The question is which of 8 crystals that contain tin reaches a maximum zone-centre phonon frequency without LO shift of 470.3 cm⁻¹, to within 20.0 cm⁻¹. Each candidate is calculated separately with HSE06, using VASP 6.6.1.

Below, the candidates are listed together with their mean atomic mass, which is known beforehand.

```
candidate	structure	mean atomic mass (u)
ZnSnP2	I-42d	61.51
TiPdSn	half-Heusler	91.00
SnO2	rutile	50.24
HfPdSn	half-Heusler	134.54
SiSn	P-3m1	73.40
ZrPdSn	half-Heusler	105.45
TaIrSn	half-Heusler	163.96
BaSnO3	cubic perovskite	60.81
```

Earlier results for crystals that contain tin show that those with a higher mean atomic mass mostly have a lower maximum zone-centre phonon frequency without LO shift. This rule guides the choice of the next candidate.

First, TiPdSn is calculated. The result is a maximum zone-centre phonon frequency without LO shift of 223.3 cm⁻¹.

Too low. Following the rule of thumb, we pick SnO2, with a lower mean atomic mass of 50.24 u. The result is 774.6 cm⁻¹.

Linear estimate: a mean atomic mass of about 72.74 u. Nearest candidate left: SiSn, with 73.40 u. Result: 464.7 cm⁻¹.

This result is within the tolerance, so this is the crystal being sought.